Among 10 films with (10-11) faces, one with a band gap of 2.92 eV, within 0.20 eV, is sought. Calculations use r2SCAN+D3(BJ) in the unnamed code, one candidate per run. Known mean nearest-neighbour distances of the candidates, from earlier calculations, are as follows.

| candidate | crystal structure | film | mean nearest-neighbour distance (Å) |
|---|---|---|---|
| Zr3O2(10-11) | R-3c | 9.2 Å | 2.1834 |
| LiNbO3(10-11) | R-3 | 13.0 Å | 1.8920 |
| Ca2SF2(10-11) | P-3m1 | 9.0 Å | 2.3005 |
| GaInO3(10-11) | R-3 | 8.6 Å | 1.9143 |
| Al2O3(10-11) | R-3c | 9.9 Å | 1.7882 |
| GeO2(10-11) | P3_121 | 6.9 Å | 1.7078 |
| ZnGeO3(10-11) | R-3 | 4.1 Å | 1.8799 |
| ThAg2(10-11) | P6/mmm | 10.3 Å | 2.9083 |
| Ag(10-11) | P6_3/mmc | 4.2 Å | 2.8317 |
| MgZn2N2(10-11) | P-3m1 | 7.7 Å | 2.0631 |

Earlier results for films with (10-11) faces show that a larger mean nearest-neighbour distance mostly goes with a smaller band gap. This guides the choice among films with (10-11) faces.

Candidate 1: Al2O3(10-11). Result: 4.52 eV.

To bring the value down, a crystal with a larger mean nearest-neighbour distance is taken: Zr3O2(10-11), at 2.1834 Å. Its result is 0.00 eV.

A straight line through the last two results places the target at a mean nearest-neighbour distance of about 1.9281 Å. Of the remaining candidates, GaInO3(10-11) is nearest, at 1.9143 Å, and gives 1.75 eV.

Since the value falls short of the target, ZnGeO3(10-11) is chosen next for its smaller mean nearest-neighbour distance of 1.8799 Å. Result: 2.90 eV.

This crystal meets the target of 2.92 eV within tolerance. The search ends after four runs.